The task is to identify which of 13 films with (11-20) faces reaches an electron affinity of 4.41 eV within 0.09 eV. Calculations with r2SCAN in the unnamed plane-wave code treat one candidate at a time. Earlier calculations provide the band gap for all candidates. These values are collected below.

| candidate | crystal structure | film | band gap (eV) |
|---|---|---|---|
| ZnMoN2(11-20) | P6_3/mmc | 5.8 Å | 0.23 |
| ScInSe2(11-20) | R3m | 9.6 Å | 1.08 |
| AlGa2InSb4(11-20) | R3m | 6.6 Å | 0.31 |
| GaInSb2(11-20) | P3m1 | 6.8 Å | 0.73 |
| Si3Ge(11-20) | R3m | 3.9 Å, H-capped | 2.39 |
| Si2GeC(11-20) | P3m1 | 3.5 Å | 0.28 |
| Ca2BrCl3(11-20) | P-6m2 | 11.8 Å | 4.74 |
| Al2GaAs2P(11-20) | P3m1 | 5.9 Å | 0.70 |
| Li2SnN2(11-20) | P-3m1 | 9.8 Å | 1.10 |
| GaIn2P3(11-20) | P3m1 | 10.1 Å | 1.38 |
| Al2O3(11-20) | R3m | 4.5 Å | 3.62 |
| CdTe(11-20) | wurtzite | 11.5 Å | 1.93 |
| NaNbO3(11-20) | R3c | 5.5 Å | 3.79 |

For films with (11-20) faces, earlier results indicate that the band gap and the electron affinity mostly move in opposite directions: a larger band gap tends to accompany a smaller value of electron affinity. The choice of candidates follows this. Starting with GaIn2P3(11-20), the electron affinity is found to be 4.07 eV. Too low a value calls for a smaller band gap, so GaInSb2(11-20) (0.73 eV) follows. It gives 4.39 eV. This is the crystal that was looked for, and the search ends.